At which pressure does the density of Hg3AsSe4I (P6_3mc) reach 8.0 g/cm³, within 0.1 g/cm³? This was determined by PBEsol calculations in VASP. Calculations are available only at 0, 1.5, 3 and 4.5 GPa.

A first calculation at 0 GPa gives a value of 7.2 g/cm³. The result up to this point is too low. Given that pressure raises the density, the setting 3 GPa is taken next, and it gives 8.0 g/cm³. This result is close enough to the target, within the stated tolerance, and the search ends at this point.